The task is to determine the thickness of a film with (111) faces that brings the minimum direct gap of Ba2Si (antifluorite) to 0.39 eV ± 0.03 eV, by calculations with PBEsol in ABINIT 10.8.3. The geometries come from an earlier relaxation with r2SCAN. Calculations are available only at 4.6, 9.3, 13.9 and 18.5 Å.

At 4.6 Å, the starting point, the result is 0.72 eV. A value too high at the extreme setting leaves settings on one side only. Of these, 9.3 Å comes next. Its result is 0.41 eV. The target was 0.39 eV. This result is within the tolerance, so no further run is needed.